# Share of Ga replaced by Al required for a target mean nearest-neighbour distance in Ga4As3N (I-42m)

To find at which share of Ga replaced by Al the mean nearest-neighbour distance of Ga4As3N (I-42m) comes to 2.1558 Å, within 0.0050 Å, we ran calculations with GFN1-xTB in tblite. Runs are possible at 0, 25, 50, 75 and 100 % and at no other setting.

The search begins at 75 %. The result is 2.1653 Å. Since the result is too high and the direction is not known from a single run, we try 50 %. This gives 2.1831 Å.

Drawing a straight line through the last two results gives about 88 % for the target. The closest setting that can be run is 100 %. It gives 2.1526 Å. The value falls within the tolerance of the target, which completes the search in three runs.